### Which share of Co replaced by Pt gives TaCo6W (P-6m2) the lattice parameter c I want

To find the share of Co replaced by Pt at which the lattice parameter c of TaCo6W (P-6m2) comes to 4.23 Å, give or take 0.01 Å, I did a series of SevenNet-0 runs in SevenNet. The only settings available for runs are 0, 5.56, 8.33 and 16.67 %.

First run: 5.56 %, result 4.18 Å. The result is too low. I made a second run at 0 % to find the direction, and it gives 4.13 Å. By a straight line through the two latest results the target lies at about 11.1 %. At 8.33 %, the closest available, I get 4.20 Å. Right direction, not far enough yet. Next is 16.67 %, giving 4.24 Å. That is within the tolerance, so the search ends here.